# Screening densities of states near the Fermi level of crystals of space group R-3m that contain carbon

The aim is a density of states near the Fermi level of 0.144 states/eV per atom, within 0.007 states/eV per atom, among 8 crystals of space group R-3m that contain carbon. Each candidate gets its own revPBE calculation in FLEUR MaX-R8.1. Structures were relaxed beforehand with PBE.

Already available for every candidate is the mean atomic mass, listed here.

| candidate | mean atomic mass (u) |
|---|---|
| Zr2Nb2MoC5 | 52.43 |
| Ti2CN | 30.44 |
| Zr2CN | 52.12 |
| ZrHfC2 | 73.43 |
| Hf2CN | 95.75 |
| Zr2Nb2WC5 | 61.22 |
| Zr5C2N3 | 52.22 |
| Hf4C3N | 95.50 |

Earlier results for crystals of space group R-3m that contain carbon show that those with a higher mean atomic mass mostly have a lower density of states near the Fermi level. This guides the choice among the candidates.

First candidate: Ti2CN, with a density of states near the Fermi level of 0.339 states/eV per atom. Too high. Next is Hf4C3N, which has a higher mean atomic mass (95.50 u), giving 0.150 states/eV per atom. That matches the target within tolerance, and the search ends with this crystal.